Setting the volume per atom of Li2CN2 (I4/mmm) by variation of pressure

The aim was to find the pressure at which the volume per atom of Li2CN2 (I4/mmm) reached 10.99 Å³, within 0.08 Å³. This was determined by calculations with PBEsol in VASP. The calculations were restricted to 0, 3, 6 and 9 GPa, and no other settings were available.

The first run, at 6 GPa, gave 10.51 Å³. The current value was too low, and because pressure lowers the volume per atom, the search turned to the side this implied. At 3 GPa the result was 11.01 Å³. As this was within the tolerance, the search stopped at that point. Interpolated between the runs, a value of exactly 10.99 Å³ corresponded to about 3.12 GPa.